Our question is this: which biaxial strain in the (0001) plane brings the density of ZrTiInN (P-6m2) to 7.16 g/cm³, to within 0.01 g/cm³? To find out, we run calculations with MACE-MPA-0 in MACE 0.3.16. Only the settings -2.25, -1.5, -0.75 and 0 % can be used for the runs, so we have to pick from this list.

For a start, we try 0 %, which gives 6.96 g/cm³.

The current result is too low. We can use what we know, namely that stretching a crystal usually lowers its density, to pick −1.5 % as the next setting. It gives 7.08 g/cm³.

With a straight line through the two latest results, we expect the target near −2.50 %. The nearest setting we have is −2.25 %, and there we get 7.15 g/cm³.

This falls within the tolerance, so the search is finished.